Locating the biaxial strain in the (0001) plane that yields a desired mean nearest-neighbour distance for KCrS2 (R-3m)

At which biaxial strain in the (0001) plane does the mean nearest-neighbour distance of KCrS2 (R-3m) reach 2.6157 Å, within 0.0020 Å? We answer this with SevenNet-0 calculations in SevenNet. The accessible settings are restricted to -3.6, -2.4, -1.2 and 0 %.

The first run, at 0 %, gives 2.6233 Å. -2.4 % is chosen next because the value is too high and stretching a crystal usually moves its atoms apart. This run gives 2.5998 Å. Linear estimation from the two latest runs gives about -0.8 %. The nearest available setting is -1.2 %, which returns 2.6112 Å. Between the neighbouring settings -1.2 % and 0 %, the results enclose the target of 2.6157 Å without either falling inside the tolerance. The best available value is 2.6112 Å, obtained with -1.2 %. Interpolating linearly, the target would be reached at about -0.8 %.